### Matching a target formation energy within a set of crystals that contain tellurium

A search is made among 13 crystals that contain tellurium for a formation energy of 1.1962 eV/atom, within 0.0200 eV/atom. One candidate at a time is calculated, with PET-OMat-S+D3(BJ) in UPET.

Known volume per atom of the candidates, from previous calculations:

| candidate | structure | volume per atom (Å³) |
|---|---|---|
| BiSbTe2Se | P2/m | 30.7 |
| In2TeSe | P3m1 | 32.2 |
| Hg3TeSeS | P3m1 | 30.1 |
| Zn4TeSe2S | P-42m | 23.2 |
| Te2C | rutile | 34.4 |
| Mo4Te3Se5 | P3m1 | 21.3 |
| Al4TeSe2S | R3m | 25.0 |
| Zn2HgTe2Se | I-4m2 | 28.4 |
| Bi4AsTeSe3Br | Cm | 29.8 |
| InAgTeS | I2_12_12_1 | 28.4 |
| Mg2Cd2HgTe2Se3 | P1 | 30.1 |
| Mg3Zn3Te5Se | P31m | 29.5 |
| Mg3TeSeS | P3m1 | 26.7 |

Among crystals that contain tellurium, a larger volume per atom has mostly gone with a higher formation energy in earlier results. The choice is guided by this.

The first candidate is Mg3Zn3Te5Se, with a formation energy of −0.6125 eV/atom. Below target, so the next candidate has a larger volume per atom: In2TeSe at 32.2 Å³, giving −0.3704 eV/atom. The result is too low, so a crystal with a larger volume per atom is taken next: Te2C, with 34.4 Å³. It gives 1.2101 eV/atom. This crystal meets the target. The search was completed in three runs.